We want to know at what pressure the density of HfCl3 (P6_3/mcm) comes to 4.83 g/cm³, give or take 0.02 g/cm³. To find out, we run r2SCAN+D3(BJ) in VASP 6.6.1. Runs can only be done at the following settings: 0, 0.5, 1, 1.5 and 2 GPa.

We start at 0 GPa and get 4.63 g/cm³.
The result so far is too low. Since pressure raises the density, the next run uses 0.5 GPa, which gives 4.77 g/cm³.
Since the last step went the right way without reaching the target, we try 1.5 GPa, further on, which gives 4.98 g/cm³.
Fitting a straight line to the last two points gives about 0.79 GPa. The closest setting we can use is 1 GPa, with a result of 4.88 g/cm³.
The search ends without a match. The results for 0.5 GPa and 1 GPa, which sit next to each other, bracket the target of 4.83 g/cm³, yet both miss it by more than the tolerance. 1 GPa is closer, at 4.88 g/cm³, and a linear estimate puts the target at about 0.77 GPa.